**Search over share of Zn replaced by Cd for a target volume per atom of MgZn3O4 (Pm)**

The target was a volume per atom of 11.970 Å³, within 0.200 Å³, for MgZn3O4 (Pm), to be reached by choosing the share of Zn replaced by Cd. The calculations were done with r2SCAN in VASP. The settings open to the runs were limited to 0, 33.3, 66.7 and 100 %.

The first calculation was done at 100 % and gave 15.202 Å³. Starting from an extreme setting gave a value that was too high. With every remaining setting on one side, 33.3 % was tried next, and the result was 12.904 Å³. A straight line through the last two runs reached the target at about 6 %. The nearest available setting was 0 %, which gave 11.853 Å³. The result matched the target of 11.970 Å³ within the tolerance, and no further runs were made.